Ca3SnO (Pm-3m) and the share of Sn replaced by Si needed for a target refractive index at 193 nm

To find where the refractive index at 193 nm of Ca3SnO (Pm-3m) comes to 1.243, within 0.010, we vary the share of Sn replaced by Si and calculate each setting with r2SCAN in VASP 6.6.1. We can compute the crystal only at 0, 25, 50, 75 and 100 %.

Starting at 0 %, we get 1.018.

The search starts at an extreme setting, and the value there is too low. That leaves only one direction to go. Setting 25 % comes next and yields 1.019.

Still short of the target, we push on to 50 %, which returns 1.089.

The change moved the result toward the target but not all the way. A run at 75 % gives 1.188.

Drawing a straight line through the two latest points puts the target near 89 %. At 100 %, the nearest setting we can use, the value is 1.240.

This result lies close enough to the target of 1.243, and the search ends after five runs.